Finding the strain along [11-20] under uniaxial stress at which AlInS3 (P6_3/mmc) reaches a target volume per atom

For AlInS3 (P6_3/mmc), the strain along [11-20] under uniaxial stress giving a volume per atom of 20.360 Å³ within 0.005 Å³ is located with PBEsol calculations in VASP. Runs exist for -1, -0.5, 0, +0.5 and +1 % and for no other setting.

Starting at 0 %, the result is 20.414 Å³. -1 % is chosen next because the value is too high and stretching a crystal usually gives it more volume. It gives 20.360 Å³. This is within tolerance of the target, and the search ends.